Using HSE06 in VASP, we calculate the band gap of 14 crystals of space group P-43m that contain sulfur one by one until a value of 3.630 eV, within 0.100 eV, turns up. The geometries were taken from an earlier relaxation with PBEsol. The mean atomic mass of each candidate is already known and listed below:

```
candidate  mean atomic mass (u)
Hg4Se3S                     134
Cu3AsS4                      49
Hg4TeS3                     128
Cd4Se3S                      90
MgZn3S4                      44
Zn4Se3S                      66
NbCu3S4                      51
Cd4Te3S                     108
Na3TaS4                      47
Cu3SbS4                      55
Cu4SO                        50
TaAu3S4                     113
Zn4Te3S                      85
CdHg3S4                     105
```

Earlier results for crystals of space group P-43m that contain sulfur show that those with a higher mean atomic mass mostly have a smaller band gap. We use this to guide the choice.

The first candidate is NbCu3S4, with a band gap of 2.692 eV. The result is below the target, which points to a crystal with a lower mean atomic mass. For MgZn3S4, with a mean atomic mass of 44 u, the value obtained is 3.648 eV. That matches the target within the tolerance. This crystal is the one we were looking for.